Target: a surface energy of 0.579 J/m², within 0.020 J/m². Candidates: 10 films that contain barium. Each is calculated in turn with PET-OMat-S, using UPET 0.3.1.

From earlier calculations, the candidates have the following mean nearest-neighbour distances:

```
candidate	crystal structure	film	mean nearest-neighbour distance (Å)
BaMoS4(001)	I4_1/a	16.2 Å	2.365
BaNbMnAs2(100)	I-4m2	6.0 Å	2.677
Ba2ZnMoO6(110)	Fm-3m	11.6 Å	2.107
Ba2Ca5(100)	C2/m	6.6 Å	3.876
BaSrTiSnO6(100)	I-4	11.3 Å	2.077
BaAlGeF(101)	P4/nmm	3.9 Å	2.554
BaZnO2(10-10)	P3_121	11.9 Å	2.101
BaHfBiSb(11-20)	R3m	4.4 Å	3.028
Ba2SrSi6(11-20)	P-3m1	6.0 Å	2.751
BaSi(001)	Cmcm	4.1 Å	2.790
```

The choice uses a trend from earlier results for films that contain barium: where the mean nearest-neighbour distance is larger, the surface energy is mostly lower. Starting with BaHfBiSb(11-20), the calculation gives 0.391 J/m². The value falls short of the target, so the choice moves to a smaller mean nearest-neighbour distance. BaNbMnAs2(100) (2.677 Å) gives 1.035 J/m². A straight line through the last two results puts the target at a mean nearest-neighbour distance of about 2.926 Å. Of those left, BaSi(001) (2.790 Å) is nearest and gives 0.489 J/m². Drawing a straight line through the last two results gives a mean nearest-neighbour distance of about 2.771 Å. The closest remaining crystal is Ba2SrSi6(11-20), at 2.751 Å, with 0.519 J/m². All four runs are done, and none gives the wanted crystal. By the search rule and the results, its mean nearest-neighbour distance should be between 2.677 Å and 2.751 Å, but no untried candidate falls there. The closest result was 0.519 J/m², for Ba2SrSi6(11-20).